Finding the strain along [100] under uniaxial stress that gives MnSn2 (I4/mcm) a chosen mean nearest-neighbour distance

The goal here is to find the strain along [100] under uniaxial stress at which MnSn2 (I4/mcm) has a mean nearest-neighbour distance of 2.7711 Å, within 0.0004 Å. We answer this with PBE, using GPAW. You may choose only among -1, -0.5, 0, +0.5 and +1 %, since no other settings can be run.

A first calculation at 0 % yields 2.7785 Å. To correct a value that is too high, we use the fact that stretching a crystal usually moves its atoms apart. This leads to -1 %, and the run gives 2.7712 Å. This is within the tolerance, so the search ends after two runs.